Calculations with PBEsol in VASP were used to locate the share of S replaced by Se at which the maximum zone-centre vibration frequency of CdS (zinc blende) came to 284 cm⁻¹, within 4 cm⁻¹. Only the settings 0, 25, 50, 75 and 100 % were available for the calculations.

A first calculation was performed at 25 % and yielded 277 cm⁻¹.

As the value lay below the target and its dependence on the setting was not yet known, a second point at 0 % was calculated. It gave 286 cm⁻¹. With this value within the tolerance, the search ended.